### Finding the pressure that gives Sr6ZnRu2O12 (C2/m) a wanted volume per atom

For Sr6ZnRu2O12 (C2/m), we look for the pressure that brings the volume per atom to 13.9 Å³, within 0.1 Å³. Each setting is calculated with PET-OMat-S+D3(BJ), using UPET 0.3.1. The available settings are 0, 3, 6 and 9 GPa. Runs at other values are not possible.

We start at 6 GPa and obtain 13.3 Å³. The value so far is too low. Since pressure lowers the volume per atom, the next setting should lie on the side that corrects this, so the next run uses 3 GPa. It gives 13.6 Å³. A straight line through the last two runs reaches the target at about 0.0 GPa. The nearest available setting is 0 GPa, which gives 14.0 Å³. With this, the target 13.9 Å³ is met within the tolerance. The search is complete.

Below is the full list of runs, in the same order as they were made.

| pressure (GPa) | volume per atom (Å³) |
|---|---|
| 6 | 13.3 |
| 3 | 13.6 |
| 0 | 14.0 |